For SiO2 (P6_222), the volume per atom depends on the strain along [1-100] under uniaxial stress. The aim is a volume per atom of 14.07 Å³, within 0.01 Å³. We calculate it with Tersoff in LAMMPS 22 Jul 2025. Runs are possible at -4.5, -3, -1.5 and 0 %, and at no other setting.

The first setting is 0 %. It gives 14.28 Å³. The current value is too high. We recall that stretching a crystal usually gives it more volume. This points to −3 % as the next setting, and the calculation gives 14.14 Å³. A linear estimate from the last two results points to about −4.5 %. We take the closest setting, −4.5 %, and obtain 14.07 Å³. The target of 14.07 Å³ is thus met. The search required three runs.